Among 9 crystals of three elements, one with a maximum zone-centre phonon frequency without LO shift of 80.99 cm⁻¹ to within 20.00 cm⁻¹ is sought. Each candidate in turn is calculated with CHGNet 0.3.0 in the chgnet package.

The mean atomic mass of each candidate is already known and is listed below.

```
candidate                  mean atomic mass (u)
HfGeO4 (I-4m2)                               53
GaInAs2 (P-4m2)                              84
Ge2TeS (Pm)                                  76
TaInO4 (P2/c)                                60
CaGa2P2 (P6_3/mmc)                           48
Cd2TeSe (P-4m2)                             108
CsPbI3 (cubic perovskite)                   144
Eu2TeS (P4/mmm)                             116
WGeO5 (I4mm)                                 48
```

Since earlier results for crystals of three elements mostly pair a higher mean atomic mass with a lower maximum zone-centre phonon frequency without LO shift, the candidates are chosen accordingly.

For HfGeO4, the first candidate, the calculated maximum zone-centre phonon frequency without LO shift is 668.79 cm⁻¹. Since the value is too high, Cd2TeSe is chosen next for its higher mean atomic mass of 108 u. It yields 127.23 cm⁻¹. A linear estimate from the last two results places the target near a mean atomic mass of 113 u. The closest remaining candidate is Eu2TeS, at 116 u, which yields 147.02 cm⁻¹. The rule of thumb fails for Eu2TeS, whose result lies further from the target. Other things besides the mean atomic mass matter, and the search continues. To bring the value down, a crystal with a higher mean atomic mass is needed. CsPbI3, with 144 u, gives 76.95 cm⁻¹. It is thus the crystal that was looked for.